This memo tracks a search on ThLi2N2 (P-3). The pressure is varied until the electronic permittivity is 7.188 within 0.005. All runs use PBEsol in the unnamed plane-wave code. The calculations cover 0, 3, 6 and 9 GPa. No other settings are available.

We begin at 9 GPa and get 7.229. Too high on the first run, which used an end setting. The remaining settings all lie on one side. Next: 3 GPa. Result: 7.159. A straight line through the last two runs reaches the target at about 5.5 GPa. The nearest available setting is 6 GPa. It gives 7.191. This is within the tolerance. The search ends after three runs.